## Screening crystals that contain aluminium by Fermi velocity

Which of 11 crystals that contain aluminium has a Fermi velocity of 8.634 ×10⁵ m/s, within 0.200 ×10⁵ m/s? The Fermi velocity is calculated with PBEsol in PySCF for one candidate at a time. The crystal structures had been relaxed with PBE before these calculations. Each candidate's mean atomic mass is known beforehand and appears in the table below.

| candidate | mean atomic mass (u) |
|---|---|
| Al2PtIr (P4/mmm) | 110.3 |
| Al2CoNi (Heusler) | 42.9 |
| AlRu (CsCl type) | 64.0 |
| Al2CoCu (Heusler) | 44.1 |
| ZnCrAlFe (P4mm) | 50.1 |
| Al2Ir (P4/mmm) | 82.1 |
| AlCuO2 (P3m1) | 30.6 |
| TaAlRu2 (P4/mmm) | 102.5 |
| TaAlCoRu (P4mm) | 92.0 |
| Al2CoPt (Heusler) | 77.0 |
| Al2CoRu (Heusler) | 53.5 |

Earlier results for crystals that contain aluminium show that those with a higher mean atomic mass mostly have a higher Fermi velocity, which guides the choice among these candidates.

Calculated first, Al2CoRu gives 4.546 ×10⁵ m/s. The value falls short, so the choice falls on a higher mean atomic mass: TaAlRu2 (102.5 u) yields 4.582 ×10⁵ m/s. With the result below the target, Al2PtIr is chosen for its higher mean atomic mass of 110.3 u. It gives 8.643 ×10⁵ m/s. The crystal thus meets the target within the tolerance, and the search ended.